This search goes through 11 crystals of four elements to find one whose volume per atom is 13.5 Å³, within 0.1 Å³. Candidates are run one at a time with PBE in Quantum ESPRESSO.

The following table gives the known mean atomic mass of each candidate.

```
candidate,mean atomic mass (u)
Y2Sc3InN6 (Cm),42.63
TaReSb2O8 (I-4),61.56
Sr2ScVO6 (P4/mmm),36.71
YSc2In2N5 (C2/m),47.85
LiLaSn2O6 (P4/mmm),47.93
Li2MgC2O6 (R-3),14.38
Sc2AlIn3N6 (Fmmm),45.45
SrAl2PbO6 (R32),44.48
YGaInN3 (Cc),52.58
LaScAl2O6 (P4/mmm),33.38
MnNi3Pt3Ru (P4mm),114.67
```

To choose the next candidate, the workflow relies on earlier results for crystals of four elements: in these, a higher mean atomic mass mostly comes with a larger volume per atom.

The search begins with Y2Sc3InN6, whose volume per atom is 12.8 Å³.

The target lies above this result, so the search continues with YGaInN3, which has a higher mean atomic mass of 52.58 u. It yields 15.0 Å³.

From a straight line through the last two points, the target should lie near a mean atomic mass of 45.80 u. Among the remaining candidates, Sc2AlIn3N6 (45.45 u) is closest, and it yields 11.8 Å³.

Drawing a straight line through the last two results, we expect the target near a mean atomic mass of 49.24 u. The closest remaining candidate is LiLaSn2O6 at 47.93 u, which gives 13.5 Å³.

LiLaSn2O6 meets the target with 13.5 Å³, after four runs.